**Solution: a crystal among silver-doped crystals with a set substitution energy**

We search 12 silver-doped crystals for a substitution energy of 3.410 eV, allowing 0.100 eV. The candidates are calculated one after another with PBE, using the unnamed plane-wave code.

The table below lists the change in volume per atom of every candidate, taken from earlier calculations.

```
candidate   crystal structure                      defect  change in volume (%)
Ti3TaSi4                 Pmmm  Ag-doped, cell of 32 atoms                  0.92
TaRe                     Cmmm  Ag-doped, cell of 32 atoms                  0.55
In2Au            antifluorite  Ag-doped, cell of 24 atoms                  0.16
CoNi3Si8                 Cmmm  Ag-doped, cell of 24 atoms                  4.68
LuInAu2               Heusler  Ag-doped, cell of 32 atoms                  0.05
Zn2SiSnO6                  R3  Ag-doped, cell of 40 atoms                  2.65
Pb6Te2SeS3               P2/m  Ag-doped, cell of 24 atoms                 −1.41
MnAl2O4                spinel  Ag-doped, cell of 56 atoms                  0.70
Mg2Zn5O7                  R3m  Ag-doped, cell of 42 atoms                  1.36
CdSO4                  Pmn2_1  Ag-doped, cell of 24 atoms                  0.30
TaCo2Ir                P4/mmm  Ag-doped, cell of 32 atoms                  0.48
ZrWMo2Si4                Pmm2  Ag-doped, cell of 32 atoms                  0.67
```

In silver-doped crystals, as earlier results show, the substitution energy is mostly higher where the change in volume per atom is larger. This points to which candidate to take.

For the first candidate, Ag-doped ZrWMo2Si4, the calculation gives 0.911 eV. The value falls short of the target, which points to a crystal with a larger change in volume per atom. Ag-doped CoNi3Si8 has 4.68 %, and its calculation gives 3.422 eV. No further crystals need to be checked, since this one is within the tolerance of the target.